**Searching crystals that contain hafnium for a chosen formation energy**

To find a formation energy of -1.929 eV/atom, within 0.100 eV/atom, among 14 crystals that contain hafnium, we evaluate the candidates one at a time with PBEsol in VASP 6.6.1. Previous calculations fix the mean nearest-neighbour distance of every candidate. The table below gathers these results.

| candidate | structure | mean nearest-neighbour distance (Å) |
|---|---|---|
| HfTi2NbO8 | Cmmm | 1.991 |
| Zr2HfTiO8 | P-42m | 1.989 |
| HfSiGeSnO8 | P2 | 1.787 |
| Hf2TiCN2 | Imm2 | 2.197 |
| KLaHfSnO6 | P4/mmm | 2.188 |
| ZrHfO4 | Pc | 2.060 |
| ZrHfAl6 | I4mm | 2.813 |
| Hf4TiN5 | R-3m | 2.212 |
| HfSnS4 | I-4 | 2.391 |
| HfTaW2O8 | P-1 | 1.996 |
| HfTi2N3 | C2/c | 2.130 |
| HfNbVMoO8 | P2 | 1.983 |
| Hf4CN3 | Pm-3m | 2.259 |
| HfAlPd2 | P6_3/mmc | 2.623 |

For crystals that contain hafnium, earlier results link a larger mean nearest-neighbour distance to a higher formation energy in most cases, and the search relies on this link.

A calculation for HfNbVMoO8, the first candidate, yields -2.593 eV/atom.

Since the value is too low, the search moves to KLaHfSnO6, whose mean nearest-neighbour distance is larger at 2.188 Å. Its result is -2.823 eV/atom.

The result for KLaHfSnO6 runs against the rule of thumb and moves away from the target. Since the mean nearest-neighbour distance is not the whole story, the search carries on. To raise the result, the next candidate is HfSnS4, whose mean nearest-neighbour distance of 2.391 Å is larger. It gives -0.736 eV/atom.

From the last two results, a linear estimate places the target at a mean nearest-neighbour distance of about 2.275 Å. We choose Hf4CN3, whose mean nearest-neighbour distance of 2.259 Å is nearest, and obtain -1.787 eV/atom.

The last two results, joined by a straight line, reach the target at a mean nearest-neighbour distance of about 2.241 Å. Next comes Hf4TiN5, the closest left at 2.212 Å, which gives -1.963 eV/atom.

This matches the target of -1.929 eV/atom, and the search stops after five runs.